We seek, among 10 crystals of three elements, a crystal whose band gap equals 0.828 eV to within 0.100 eV. Each candidate is computed in turn with LDA in FLEUR MaX-R8.1. Before the present calculations, each structure was relaxed with PBE.

Known values of mean atomic mass for all candidates are given in the following table.

```
candidate          mean atomic mass (u)
Li5TaO5 (C2/m)                    26.88
K5Br2N (P4/mmm)                   46.16
TiFe2Sn (Heusler)                 69.57
Ba2ZrO4 (I4/mmm)                  61.41
Zr2TaN3 (P-3m1)                   67.57
Ga3Sb2P (I4/mmm)                  80.61
InAu7O4 (C2/m)                   129.80
AlAgO2 (R-3m)                     41.71
GaIn2P3 (P3m1)                    65.38
WMoN2 (P4/mmm)                    76.95
```

The choice of candidates relies on a trend from earlier results for crystals of three elements: a higher mean atomic mass mostly goes with a smaller band gap.

1. The first candidate, Zr2TaN3, gives a band gap of 0.000 eV.
2. A lower mean atomic mass is needed, and AlAgO2 (41.71 u) is calculated next, returning 1.366 eV.
3. From a straight line through the two latest points, the target lies near a mean atomic mass of 51.89 u. We calculate K5Br2N, at 46.16 u, and obtain 0.000 eV.

Combining the completed calculations with the search criterion places the mean atomic mass of the sought crystal between 41.71 u and 46.16 u. None of the untested candidates lies within this window. Among the crystals computed so far, AlAgO2 came closest, with 1.366 eV.